## Finding the strain along [0001] under uniaxial stress at which GaIn2Sb3 (P3m1) reaches a given mean nearest-neighbour distance

The task is to find the strain along [0001] under uniaxial stress for which the mean nearest-neighbour distance of GaIn2Sb3 (P3m1) equals 2.772 Å, allowing 0.001 Å. Runs are done with SevenNet-l3i5 in SevenNet. We are restricted to -3, -2, -1 and 0 %. Any other setting cannot be run.

First run at 0 %: 2.789 Å. The result is too high, and stretching a crystal usually moves its atoms apart. Moved to -1 % accordingly, which gives 2.784 Å. From a linear estimate the target lies at about -3.4 %. The run at -3 %, as near as is available, gives 2.772 Å. This is close enough to 2.772 Å, so the search ends here, after three runs.